### Finding a crystal with a chosen density among crystals that contain molybdenum

Which of 10 crystals that contain molybdenum has a density of 8.572 g/cm³, within 0.200 g/cm³? To find out, the density was calculated for one candidate after another with SevenNet-l3i5 in SevenNet 0.13.0. The following table lists the known mean atomic mass of each candidate.

```
candidate           mean atomic mass (u)
Mo2C (Pbcn)                        67.97
Zr3VMo2N6 (P3m1)                   50.05
Mo3Si (Pm-3n)                      78.98
TaMo3 (Fm-3m)                     117.20
VWMoSi6 (Fmm2)                     55.47
TiMoN (P3m1)                       52.61
FeCo3Pt3Mo (P-4m2)                114.23
TaWMoP3 (Amm2)                     92.28
TiAlCo8Mo2 (P3m1)                  61.52
ZrMoN2 (R-3m)                      53.80
```

Previous results indicate that, for crystals that contain molybdenum, those with a higher mean atomic mass tend to have a higher density as well. I used this to select the candidates.

The first candidate is VWMoSi6, and its density comes out as 6.887 g/cm³. As this is too low, a crystal with a higher mean atomic mass was needed, and Mo3Si, at 78.98 u, gives 8.807 g/cm³. As this is too high, a crystal with a lower mean atomic mass was needed, and Mo2C, at 67.97 u, gives 8.946 g/cm³. Contrary to the rule of thumb, Mo2C is further from the target, so other factors besides the mean atomic mass must play a part. The search continues. Since the result is too high, I moved to TiAlCo8Mo2, whose mean atomic mass is lower at 61.52 u, and this gives 8.436 g/cm³. Since this is within the tolerance, the search ended here with the crystal that was being looked for, having needed four runs.